For Mg2ZnC3N6 (C2/m), the pressure giving a density of 3.007 g/cm³ within 0.020 g/cm³ is located with BEEF-vdW calculations in VASP. The accessible settings are limited to 0, 4, 8 and 16 GPa.

At 0 GPa, the first run yields 2.888 g/cm³. The current value is too low, and pressure raises the density. Accordingly, 8 GPa is tried next and yields 3.136 g/cm³.

A straight line through the last two runs reaches the target at about 3.8 GPa. The nearest available setting, 4 GPa, gives 3.010 g/cm³. The result matches the target of 3.007 g/cm³ within tolerance, and no further runs are needed.